Biaxial strain in the (0001) plane needed to reach a target minimum direct gap in Si5Ge3 (P3m1)

For Si5Ge3 (P3m1), the question is which biaxial strain in the (0001) plane gives a minimum direct gap of 0.9 eV, within 0.1 eV. Calculations with G0W0@PBE, run in VASP, are used to answer it. Before these calculations, the structures had been relaxed with another method, PBE. The runs were limited to -3, -2, -1 and 0 %, and any answer has to be chosen from among these settings.

The search starts at -1 %, and the value there is 1.1 eV. The value is above the target. One run alone does not show the direction, so we try -3 % next and obtain 1.4 eV. The last two results, joined by a straight line, reach the target at about +0.3 %. Taking the nearest available setting, 0 %, gives 0.9 eV. This is close enough to 0.9 eV to stop, after three runs in total.